The aim is to find the strain along [001] under uniaxial stress at which the band gap of BaSrTi2O6 (Amm2) reaches 2.37 eV, within 0.02 eV. Calculations with r2SCAN in GPAW are used to answer this. All crystals were first relaxed with PBEsol, and the calculations were then performed on the relaxed structures. Runs can be performed at -4.5, -3, -1.5 and 0 %, and at no settings in between.

The search begins at 0 %, with a result of 2.43 eV. The opening run sat at one end of the available settings, and the value it produced was too high. The remaining candidates all lie on one side, so -3 % comes next. Its result is 2.19 eV. With the target enclosed by the runs at -3 % and 0 %, the next calculation is placed at -1.5 %, where the result is 2.36 eV. This meets the target of 2.37 eV within the tolerance, so the search stops after three runs. An interpolation between the calculated points places the exact value of 2.37 eV at about -1.29 %.